### Worked problem: a target minimum direct gap among crystals of four elements

Problem: which of 10 crystals of four elements has a minimum direct gap of 0.5 eV, within 0.1 eV? The minimum direct gap is calculated with PBEsol in VASP, one candidate at a time.

From earlier calculations, the candidates have the mean nearest-neighbour distances shown in the table.

```
candidate,structure,mean nearest-neighbour distance (Å)
Y2Ni2SiTe,R3m,2.5836
CsCSN,Pbcm,1.8104
Cs2Cd2Br3F3,R-3m,2.6793
YIn2BiO6,P-3m1,2.1578
KScHf2O6,P4/mmm,2.1620
Ca2SiGeN4,I-4,1.9355
Sc2Sb2Te3S3,Cm,2.6840
NbAg3Te3Se,R3m,2.5981
HgPb2SeS2,P3m1,2.8738
BaSrLi2Cl6,P4/mmm,2.5682
```

Earlier results for crystals of four elements show that those with a larger mean nearest-neighbour distance mostly have a smaller minimum direct gap. This guides the choice of the next candidate.

First comes NbAg3Te3Se. Its minimum direct gap is 1.5 eV. That is too high, so a crystal with a larger mean nearest-neighbour distance comes next: Sc2Sb2Te3S3, with a mean nearest-neighbour distance of 2.6840 Å. It gives 1.0 eV. Above the target: a larger mean nearest-neighbour distance is needed, and HgPb2SeS2, at 2.8738 Å, gives 0.5 eV. Match found. The search is complete after three runs.